Which of 14 crystals that contain rubidium has a formation energy of −1.82 eV/atom, within 0.09 eV/atom? The formation energy is calculated with r2SCAN in the unnamed code, one candidate at a time.

The volume per atom of each candidate, known from earlier calculations, is listed below.

\begin{tabular}{lrr}
\hline
candidate & structure & volume per atom (Å³) \\
\hline
CsRb3F4 & Pm-3m & 23.75 \\
RbTe2Se6 & R-3m & 35.24 \\
RbNaCuBr4 & I-4m2 & 36.46 \\
Rb2Sn2O3 & R-3m & 23.30 \\
CsRbSnCl6 & F-43m & 30.69 \\
RbF & rock salt & 22.38 \\
Rb2As3 & Fmmm & 35.79 \\
Rb2PbO2 & P2\_12\_12\_1 & 24.96 \\
Rb2Ag2SiGeO6 & C2 & 16.11 \\
RbBiF6 & R-3 & 16.73 \\
Cs2RbPb3I9 & P-3m1 & 50.80 \\
Rb2IBrO6 & R3m & 18.47 \\
CsRbPb2I6 & Pmn2\_1 & 45.42 \\
Cs3Rb2Ca2As3 & Imm2 & 38.16 \\
\hline
\end{tabular}

The choice is guided by earlier results for crystals that contain rubidium, in which a larger volume per atom mostly coincides with a higher formation energy.

1. The first candidate is RbNaCuBr4, with a formation energy of −1.22 eV/atom.
2. Above the target, the search moves to a smaller volume per atom and takes CsRbSnCl6 (30.69 Å³). This gives −1.78 eV/atom.

This crystal satisfies the tolerance and is the one looked for, and the search concludes after two runs.